**Screening films that contain palladium by maximum atomic spin moment**

Which of 17 films that contain palladium has a maximum atomic spin moment of 3.9 μB, within 0.1 μB? The maximum atomic spin moment is calculated for one candidate at a time with PBEsol in FLEUR MaX-R8.1.

Before choosing, we collect what is already known. Earlier calculations provide the density of states near the Fermi level for each candidate:

\begin{tabular}{lrrr}
\hline
candidate & crystal structure & film & DOS within 0.2 eV of the Fermi level (states/eV per atom) \\
\hline
VPd3(100) & I4/mmm & 7.6 Å & 1.004 \\
GdPd3(111) & Cu3Au type & 4.7 Å & 0.482 \\
Ni4Pd(100) & C2/m & 10.8 Å & 1.675 \\
Ni2Pd(100) & Immm & 6.5 Å & 1.795 \\
Ni6AuPd(110) & – & 8 Å, Au at the surface & 1.640 \\
CoPd3Pt2(101) & – & 14 Å, Co at the surface & 1.518 \\
NiPd(110) & P4/mmm & 9.4 Å & 1.645 \\
Fe3Pd(111) & Cu3Au type & 8.5 Å & 1.157 \\
NiPd3(001) & C2/c & 8.8 Å & 1.670 \\
Co2Pd3(111) & – & 11 Å, Co at the surface & 1.223 \\
Co2Pd(0001) & – & 12 Å, Pd at the surface & 0.879 \\
Fe2PdPt(100) & I4/mmm & 7.6 Å & 0.990 \\
Ni3Pd2(001) & – & 9 Å, Pd at the surface & 1.516 \\
NiAuPd2(110) & – & 8 Å, Au at the surface & 1.375 \\
Mn2PdPt(110) & Pmmm & 8.9 Å & 0.461 \\
Co2PdPt(001) & – & 9 Å, Pd at the surface & 1.283 \\
FeNiPd(010) & Imm2 & 8.8 Å & 1.059 \\
\hline
\end{tabular}

To decide which candidate to try, we use what is known about films that contain palladium. Earlier results show that those with a higher density of states near the Fermi level mostly have a smaller maximum atomic spin moment.

The first candidate is Co2Pd(0001). Its maximum atomic spin moment comes out as 1.8 μB. The result is below the target. The next choice is a crystal with a lower density of states near the Fermi level: Mn2PdPt(110), at 0.461 states/eV per atom. It gives 3.9 μB. This crystal meets the target of 3.9 μB within the tolerance. The search ends here, after two runs.